Calculations with PBEsol in the unnamed plane-wave code were performed for one candidate at a time, to identify which of 11 crystals of space group Pm that contain phosphorus has an estimated Vickers hardness of 6.36 GPa within 0.08 GPa.

Earlier calculations give the following values of the mean nearest-neighbour distance for the candidates.

| candidate | mean nearest-neighbour distance (Å) |
|---|---|
| Al3Ga2InP6 | 2.37 |
| Al2AsP | 2.40 |
| Al2GaInP4 | 2.38 |
| GaIn3AsP3 | 2.47 |
| GaInAsP | 2.46 |
| AlGa3As2P2 | 2.38 |
| Al3GaP4 | 2.36 |
| AlGa5As3P3 | 2.39 |
| Al2In2As3P | 2.47 |
| AlGa5As3P2N | 2.25 |
| In2AsP | 2.57 |

Within crystals of space group Pm that contain phosphorus, earlier results link a larger mean nearest-neighbour distance to a lower estimated Vickers hardness in most cases. The candidates were chosen on this basis.

First, GaIn3AsP3 was calculated. The result is 5.12 GPa. This is below the target, so a crystal with a smaller mean nearest-neighbour distance was chosen next: Al3Ga2InP6, whose mean nearest-neighbour distance is 2.37 Å. It gives 6.75 GPa. A straight line through the last two points reaches the target at a mean nearest-neighbour distance of about 2.39 Å. Among the candidates not yet calculated, AlGa5As3P3 (2.39 Å) is closest and yields 7.08 GPa. AlGa5As3P3 moved the result away from the target. The mean nearest-neighbour distance thus does not fully govern the outcome, and the search was continued. To lower the result, a candidate with a larger mean nearest-neighbour distance was selected: GaInAsP, with 2.46 Å. It gives 5.46 GPa. Linear estimate: a mean nearest-neighbour distance of about 2.42 Å. Nearest remaining candidate: Al2AsP, with 2.40 Å. Result: 6.42 GPa. This crystal meets the criterion, and the search stops here.